# Search over pressure for the wanted band gap of MgF2 (rutile)

We want the pressure at which the band gap of MgF2 (rutile) comes to 8.12 eV, give or take 0.03 eV, and we are finding it with r2SCAN in VASP 6.6.1. Only 0, 2.5, 5 and 10 GPa are open to us as settings for the runs.

We started at 5 GPa and got 8.41 eV. Since the value is too high and one run can't show the direction, we checked 0 GPa as well, which gives 8.11 eV. This meets the target of 8.12 eV within the tolerance, and the search is finished. If we interpolate between the runs, a value of exactly 8.12 eV corresponds to about 0.17 GPa.